Among 8 crystals of three elements, the task is to identify a crystal whose band gap equals 2.931 eV within 0.100 eV. Each candidate in turn is calculated with revPBE+D3(BJ) in Quantum ESPRESSO 7.5. All structures entering these calculations had previously been relaxed with r2SCAN. The known values of the mean atomic mass for the candidates are collected in the following table.

| candidate | mean atomic mass (u) |
|---|---|
| MgZnO2 (Pmm2) | 30 |
| MgGe2O5 (P-1) | 31 |
| CaGe2O5 (P-1) | 33 |
| NaSrHg2 (Heusler) | 128 |
| Au3AsSe4 (I-42m) | 123 |
| Al2CuAg (P3m1) | 56 |
| Cu2AgSn (Pm) | 88 |
| Al3InSb4 (P-43m) | 85 |

Earlier results for crystals of three elements indicate that a higher mean atomic mass mostly goes together with a smaller band gap. The choice of candidates was based on this. Starting with Au3AsSe4, the calculated band gap is 0.000 eV. Since the result lies below the target, the next candidate should have a lower mean atomic mass. This is CaGe2O5, with 33 u, and its calculation gives 2.900 eV. The search is complete with CaGe2O5, which reaches 2.900 eV and so meets the target of 2.931 eV after two runs.